# Setting the pressure for a target lattice parameter c in WSe2 (R3m)

For WSe2 (R3m), the goal is a lattice parameter c of 17.5791 Å, with a tolerance of 0.0200 Å. The setting to vary is the pressure, and each run is a GFN1-xTB calculation in tblite 0.8.0. The available runs cover 0, 1, 2 and 3 GPa and nothing in between.

The first run, at 0 GPa, gives 18.0489 Å. It is known that pressure usually shortens the lattice parameters. With the current value too high, the search moves to 2 GPa and obtains 17.6959 Å. A linear estimate from the last two results points to about 2.7 GPa. We run the nearest available setting, 3 GPa, and get 17.5716 Å. This lies close enough to the target to end the search.